### Screening crystals of space group R3m that contain sulfur by minimum direct gap

The minimum direct gap should be 1.0 eV, within 0.1 eV. Candidates: 9 crystals of space group R3m that contain sulfur, calculated in turn with MS2 in GPAW. Geometry relaxation was done separately, with PBE+D3(BJ).

Known mean atomic mass of each candidate:

| candidate | mean atomic mass (u) |
|---|---|
| Al2SeS | 41.2 |
| WSeS | 98.3 |
| WS2 | 82.7 |
| MoS2 | 53.4 |
| GaInSeS | 73.9 |
| BiSbS3 | 85.4 |
| InSbTe2S | 104.8 |
| MoSeS | 69.0 |
| GaS | 50.9 |

The choice of candidates follows a trend seen earlier for crystals of space group R3m that contain sulfur. Those with a higher mean atomic mass mostly have a smaller minimum direct gap.

Run 1, WSeS: 1.8 eV.

Above target. Next is InSbTe2S, with a higher mean atomic mass of 104.8 u: 1.0 eV.

This crystal is the one that was looked for, and the search ends.